Calculations with GFN1-xTB, run in tblite, can tell us at which strain along [0001] under uniaxial stress the transverse strain of AlAs (wurtzite) comes to −0.259 %, within a tolerance of 0.050 %. The calculations can only be carried out at a fixed set of settings, namely -2, -1, +1 and +2 %.

At −1 %, the starting point, the result is 0.239 %.

It is known that a crystal that is stretched in one direction usually shrinks across it. Because the result obtained so far is too high, the next run uses +1 %, and it yields −0.227 %.

The value now falls within the accepted range around the target, so the search is complete after two runs.